## Tuning the surface energy of AlGaO3 (R-3) by thickness of a film with (10-11) faces

The question for this entry: at which thickness of a film with (10-11) faces does the surface energy of AlGaO3 (R-3) reach 1.671 J/m², within 0.006 J/m²? We answer it with PBE calculations in Quantum ESPRESSO 7.5. The setup allows runs at 4.1, 8.1, 12.2 and 16.3 Å and at nothing in between.

The first run, at 12.2 Å, gives 1.656 J/m².

We are below the target and do not yet know which way to move. So the next run is at 16.3 Å, which gives 1.670 J/m². This is close enough to the target of 1.671 J/m², and the search stops after two runs.